Let us find, among 11 crystals that contain molybdenum, one whose mean nearest-neighbour distance is 2.818 Å within 0.040 Å. We calculate the candidates one by one with PBE in SIESTA. Each candidate's mean atomic mass is known in advance and listed here.

| candidate | structure | mean atomic mass (u) |
|---|---|---|
| WMoO6 | P4cc | 47.0 |
| V3Al2Mo3 | Pmm2 | 61.8 |
| K2TiMoO6 | P4/mmm | 31.8 |
| Ti2MoN3 | P-3m1 | 39.0 |
| MoSiC | I4mm | 45.3 |
| MoO2 | P4_2/mnm | 42.6 |
| Ta3Mo4 | C2/m | 132.4 |
| Ta3Mo | Fm-3m | 159.7 |
| ReMoO6 | P4/nmm | 47.3 |
| Co3MoSi3Ge | R3 | 53.7 |
| MnMo | CsCl type | 75.4 |

This trend holds for crystals that contain molybdenum in earlier results: a higher mean atomic mass mostly comes with a larger mean nearest-neighbour distance. It helps us decide which candidate to try.

Our first calculation is for Co3MoSi3Ge, and it gives a mean nearest-neighbour distance of 2.352 Å. This is too low, so a crystal with a higher mean atomic mass is chosen next: Ta3Mo4, with a mean atomic mass of 132.4 u. It gives 2.757 Å. Being below the target, the result points to a higher mean atomic mass. For Ta3Mo (mean atomic mass 159.7 u), the calculation gave 2.837 Å. So this crystal is the one we were looking for.